**Finding a target formation energy among crystals of space group I4_1/amd**

The task was to find a crystal with a formation energy of -3.1181 eV/atom, within 0.1000 eV/atom, among 10 crystals of space group I4_1/amd. Calculations used PBE in SIESTA 5.4.2, one crystal after another. The table shows the mean nearest-neighbour distance of the candidates, as found in earlier calculations.

```
candidate  mean nearest-neighbour distance (Å)
Mg2AgSn2                                  2.88
LiSbSe2                                   2.88
LiNiO2                                    1.93
ZrSiO4                                    1.73
NaBiS2                                    2.85
HfSiO4                                    1.73
NaBiO2                                    2.44
NbS2                                      2.44
BaWO4                                     1.96
RuO2                                      1.99
```

Earlier results for crystals of space group I4_1/amd showed a pattern. Those with a larger mean nearest-neighbour distance mostly had a higher formation energy. This guided the choice.

1. We started with NaBiS2. It gave -0.7948 eV/atom.
2. The result was above the target. We chose ZrSiO4, whose mean nearest-neighbour distance was smaller at 1.73 Å. It gave -3.1054 eV/atom.

That was within the tolerance, so this crystal was the one sought. No more crystals were tried.